To find out which strain along [100] under uniaxial stress gives Ta2O5 (Cmmm) a transverse strain of -0.8 %, within 0.1 %, we carry out a series of PBE calculations in the unnamed plane-wave code. Calculations are available only at the following settings: -3, -1.5, +1.5 and +3 %.

We begin at -3 % and obtain 0.9 %. The value so far is too high. Since a crystal that is stretched in one direction usually shrinks across it, the next setting to try is +1.5 %, which gives -0.4 %.

Following a straight line through the previous two results leads to about +2.9 %, so the next run is at +3 %. It gives -0.8 %. Since this agrees with -0.8 % within the tolerance, the search is complete after three runs.